**Target lattice parameter c for AlCuAgPt (Pmmm): search over pressure**

The aim is to find the pressure at which the lattice parameter c of AlCuAgPt (Pmmm) reaches 4.022 Å, within 0.004 Å. This is determined by calculations with PBEsol in VASP. Runs can be performed at 0, 3, 6 and 9 GPa, and at no other setting.

At 0 GPa, the first run yields 4.092 Å. It is known that pressure usually shortens the lattice parameters. As the value was too high, the search moved to 6 GPa, and the result was 4.042 Å.

The linear estimate from the last two runs is about 8.4 GPa. The run is made at 9 GPa, the nearest available setting, and gives 4.020 Å. This is within the tolerance, and the search was stopped after three runs.